The task is to find which of 10 crystals of space group Imm2 that contain nitrogen has a band gap of 0.73 eV, within 0.08 eV. The band gap is calculated with LDA in SIESTA, one candidate at a time. The geometry of each crystal comes from an earlier relaxation with PBEsol, which is a different method from the one used here. The table below gives the mean atomic mass of each candidate, which is known beforehand.

| candidate | mean atomic mass (u) |
|---|---|
| Al2GaIn2N5 | 42 |
| Al7As2P3N2 | 33 |
| Zr4HfCN4 | 61 |
| WMoN2 | 77 |
| Ga3AsN2 | 52 |
| In3AsN2 | 75 |
| Hf3Si3N8 | 52 |
| Si3Ge3N8 | 30 |
| Ta2Nb2VN5 | 67 |
| Sc2Al2GaN5 | 28 |

Among crystals of space group Imm2 that contain nitrogen, a higher mean atomic mass has mostly gone together with a smaller band gap in earlier results, and the search makes use of this.

1. First we calculate Al7As2P3N2, which gives 0.33 eV.
2. This is too low, so the next candidate should have a lower mean atomic mass: Sc2Al2GaN5, with a mean atomic mass of 28 u. It gives 2.48 eV.
3. A straight line through the last two points meets the target at a mean atomic mass of about 32 u. The nearest candidate left, Si3Ge3N8 with 30 u, gives 1.97 eV.

At this point the search ends without a match. The results so far, together with the rule that guided the search, indicate that the crystal we want should have a mean atomic mass between 30 u and 33 u. None of the untried candidates falls in that range. The closest result came from Al7As2P3N2, at 0.33 eV.